A crystal with a chosen minimum direct gap, picked from films with (11-20) faces that contain nitrogen

Target: a minimum direct gap of 1.5 eV, within 0.1 eV. Candidates: 9 films with (11-20) faces that contain nitrogen. Each is calculated in turn with r2SCAN+D3(BJ) in the unnamed plane-wave code. Known mean nearest-neighbour distance, taken from earlier calculations, per candidate:

```
candidate	crystal structure	film	mean nearest-neighbour distance (Å)
ScAl2InN4(11-20)	P3m1	5.0 Å	1.912
Mg3N2(11-20)	R-3c	5.4 Å	2.011
ScInN2(11-20)	R-3m	8.2 Å	2.172
Sr2N(11-20)	R-3m	7.6 Å	2.374
Al2InAsN2(11-20)	P3m1	7.0 Å	1.979
ZnSiN2(11-20)	P3m1	4.6 Å	1.745
MgGeN2(11-20)	P3m1	4.9 Å	1.841
CdCN2(11-20)	R-3m	15.9 Å	1.496
Li5NCl2(11-20)	R-3m	9.0 Å	2.108
```

For films with (11-20) faces that contain nitrogen, earlier results indicate that the minimum direct gap is mostly smaller where the mean nearest-neighbour distance is larger. The search uses this to decide which candidate to try.

1. First candidate: ScInN2(11-20), with 0.3 eV.
2. Below the target. A smaller mean nearest-neighbour distance is needed, so MgGeN2(11-20) comes next, with 1.841 Å. Its result is 1.2 eV.
3. A straight line through the last two points meets the target near a mean nearest-neighbour distance of 1.731 Å. Among those left, ZnSiN2(11-20) is nearest with 1.745 Å. Its result is 1.5 eV.

This crystal meets the target. Done.